### Finding the share of Hf replaced by Ti at which ZrHf3TeSe7 (single layer) reaches a set mean nearest-neighbour distance

At which share of Hf replaced by Ti does the mean nearest-neighbour distance of ZrHf3TeSe7 (single layer) reach 2.6238 Å, within 0.0050 Å? I answer this with PBE calculations in CP2K. In this workflow I am limited to the settings 0, 33.3, 66.7 and 100 %.

At 33.3 %, the first calculation yields 2.6578 Å.

This is too high. To learn which way to move, I run a second point at 66.7 %, which gives 2.6251 Å. With that, the target is met and no further runs are needed.